# Tuning the minimum direct gap of AlIn4Sb5 (Imm2) by pressure

Goal: find the pressure at which the minimum direct gap of AlIn4Sb5 (Imm2) reaches 0.245 eV, within 0.010 eV. Calculated with PBEsol+D3(BJ) in SIESTA 5.4.2. We can compute at 0, 0.5, 1, 1.5 and 2 GPa and at no other settings.

At 1.5 GPa the value is 0.361 eV. Too high. Probe at 2 GPa to find the direction. It gives 0.419 eV. From a straight line through the last two results: about 0.50 GPa. Nearest setting, 0.5 GPa, gives 0.243 eV. This meets the target of 0.245 eV. Done after three runs.